Here I look among 12 crystals that contain silicon for one with a maximum zone-centre phonon frequency without LO shift of 398 cm⁻¹ within 20 cm⁻¹, calculating each candidate in turn with PET-MAD-S 1.6 in UPET 0.3.1.

I use the known mean atomic mass of the candidates, given in the following table.

| candidate | structure | mean atomic mass (u) |
|---|---|---|
| W2Mo2Si5Ge3 | Pm | 76.49 |
| Zn2SiGeN4 | Pc | 35.94 |
| Cu2HgSiTe4 | I-4 | 108.27 |
| CoNiSi4 | P4/mmm | 38.33 |
| NbWSi4 | F222 | 64.85 |
| IrSi | P2_13 | 110.15 |
| Y5Si3Ge | P6_3/mcm | 66.82 |
| Si4GeSnN8 | Pm | 29.70 |
| HfPtSi | half-Heusler | 133.89 |
| Si3GeSn2Sb8 | Pm | 97.74 |
| RuSi2 | fluorite | 52.41 |
| TiSiC | Cmmm | 29.32 |

Earlier results for crystals that contain silicon show that those with a higher mean atomic mass mostly have a lower maximum zone-centre phonon frequency without LO shift. I use this to choose the next candidate.

I start with HfPtSi, whose maximum zone-centre phonon frequency without LO shift comes out as 280 cm⁻¹.

The result is below the target. Next I try IrSi, whose mean atomic mass is lower (110.15 u), and obtain 332 cm⁻¹.

A straight line through the last two results puts the target at a mean atomic mass of about 80.02 u. Of the crystals left, W2Mo2Si5Ge3 comes nearest (76.49 u), and it gives 406 cm⁻¹.

The result is within the tolerance, so this is the crystal I wanted.